Using PBE in CP2K, we calculate the volume per atom of 14 crystals of space group P2_1/c one after another until one reaches 13.9 Å³ within 0.4 Å³.

For every candidate, the mean atomic mass is already known and appears in the following table.

| candidate | mean atomic mass (u) |
|---|---|
| HfSnO4 | 60.2 |
| TiIrO4 | 50.7 |
| SnSiO4 | 35.1 |
| Rb2SrCaBr6 | 77.8 |
| Ca2VGaO6 | 29.7 |
| Sn2O3 | 57.1 |
| Ca2VInO6 | 34.2 |
| CoSb2 | 100.8 |
| HfO2 | 70.2 |
| TcO2 | 43.0 |
| CaLa2SnO6 | 53.3 |
| ZrO2 | 41.1 |
| La2YScO6 | 50.8 |
| TiSnO4 | 38.4 |

The choice follows a trend from earlier results for crystals of space group P2_1/c: those with a higher mean atomic mass mostly show a larger volume per atom.

The search begins with CaLa2SnO6, which yields 14.9 Å³. Being above the target, this points to a crystal with a lower mean atomic mass, and TiIrO4, at 50.7 u, yields 9.9 Å³. This is too low, so we turn to a crystal with a higher mean atomic mass: La2YScO6, with 50.8 u, gives 14.6 Å³. Search terminated without result. From the results so far and the search rule, the sought crystal should have a mean atomic mass between 50.7 u and 50.8 u. None of the untried candidates falls in this interval. Closest value obtained: 14.6 Å³, for La2YScO6.